The aim is to find the biaxial strain in its plane at which NbSeS (single layer) has a maximum zone-centre phonon frequency without LO shift of 348.35 cm⁻¹, within 1.00 cm⁻¹. Method: r2SCAN in VASP 6.6.1. The available settings are 0, +1, +2 and +3 %, and no others can be run.

The search starts at 0 %, with a result of 372.19 cm⁻¹. Starting at the extreme setting left a value that is too high. Every remaining setting lies on one side. The next run uses +2 % and gives 355.56 cm⁻¹. A straight line through the two latest runs points to about +2.9 %. The run at +3 %, closest to it, gives 347.73 cm⁻¹. That result is close enough to 348.35 cm⁻¹. The search stops after three runs.